Goal: an effective hole mass of 4.404 mₑ (within 0.070 mₑ) for InSe (single layer), reached by changing the biaxial strain in its plane. Calculations were done with TPSS in VASP. Calculations could be set up at -1.5, -0.75, 0, +0.75 and +1.5 % and at no other settings.

Starting at +1.5 %, we obtained 3.038 mₑ.

After the first run at the end of the range gave too low a value, the only settings left were on one side of it. We ran 0 % next. The result was 4.267 mₑ.

The direction was right, but the step fell short. We went further, to −0.75 %, and got 4.445 mₑ.

This was close enough to 4.404 mₑ, which ended the search after three runs.